At which biaxial strain in the (001) plane does TiSi2C3 (I-4m2) have a density of 3.324 g/cm³? A deviation of up to 0.008 g/cm³ is accepted. The search uses PBE calculations run in CP2K 2026.2. The set of accessible settings is limited to -2, -1, 0, +1 and +2 %.

The search starts at -1 %. The result is 3.443 g/cm³. Status: the value is too high. Known relation: stretching a crystal usually lowers its density. Next setting: +1 %. Result: 3.360 g/cm³. A linear estimate from the last two runs gives about +1.9 %. The closest setting available is +2 %. The run there gives 3.322 g/cm³. This value is within the tolerance around the target of 3.324 g/cm³. The search is complete after three runs.

The table that follows records each run of the procedure above in its order of execution.

```
strain (%),density (g/cm³)
-1,3.443
1,3.360
2,3.322
```